### Data on Li3As (Fm-3m): minimum direct gap versus thickness of a film with (110) faces

At which thickness of a film with (110) faces does the minimum direct gap of Li3As (Fm-3m) come to 1.138 eV, within 0.020 eV? The question was answered with PBE calculations carried out in VASP. Runs are available at 6.5, 10.8, 15.2 and 19.5 Å and at no other settings, which means the setting in question can only be one of these.

The initial run is made at 6.5 Å and gives 0.721 eV. With the first run placed at an extreme setting and its result too low, the remaining choices all lay on one side of it. The search therefore continued with 15.2 Å, and the result there was 1.134 eV. This satisfies the tolerance, and the search is complete.